Which share of O replaced by S gives InAgO2 (R-3m) a density of 5.0 g/cm³, within 0.1 g/cm³, is the question here, and calculations with r2SCAN in the unnamed plane-wave code settle it. Only the settings 0, 25, 50, 75 and 100 % enter the calculations, so the answer must come from among them.

We begin at 0 % and obtain 7.2 g/cm³. With the first run at the edge of the range and its value too high, every remaining candidate lies on one side. The search turns to 25 % and obtains 6.9 g/cm³.

We continue in the same direction to 75 %, since the last step did not go far enough. It gives 5.7 g/cm³. The last step goes the right way but not far enough, so the next run moves further, to 100 %, and gives 5.0 g/cm³. This is within the tolerance of the target value, so the search ends.